# Screening crystals that contain silicon for Debye temperature

Among 12 crystals that contain silicon, which has a Debye temperature of 211 K, within 20 K? We calculate the Debye temperature for one candidate after another with PBEsol in VASP. Known values of the mean atomic mass for the candidates are as follows.

| candidate | structure | mean atomic mass (u) |
|---|---|---|
| AlRu2Si | P4/mmm | 64 |
| ZrSiS4 | I4_1/amd | 41 |
| SrCu2Si2 | I4/mmm | 54 |
| ZrHfTiSiO8 | P2 | 39 |
| SiGeSn2O8 | I-4m2 | 39 |
| Si2GeSnO8 | Pm | 31 |
| Be2SiSnSbAs3 | P1 | 64 |
| ZrBeSi | P6_3/mmc | 43 |
| BaSiF6 | R-3m | 35 |
| GaAuSiSe4 | I-4 | 87 |
| HfSi2SnO8 | Cmmm | 40 |
| ZrSi4GeN8 | F-43m | 28 |

The choice is guided by a trend seen in earlier results for crystals that contain silicon: a higher mean atomic mass mostly comes with a lower Debye temperature.

The first candidate is SrCu2Si2. Its Debye temperature comes out as 435 K. The value exceeds the target, so the choice moves to a higher mean atomic mass. AlRu2Si (64 u) gives 572 K. Contrary to the expected trend, AlRu2Si lies further from the target. The mean atomic mass alone does not decide the outcome, and we proceed. With the result too high, GaAuSiSe4 is calculated next, as its mean atomic mass of 87 u is higher. The value obtained is 207 K. The condition is satisfied, and the search is complete after three runs.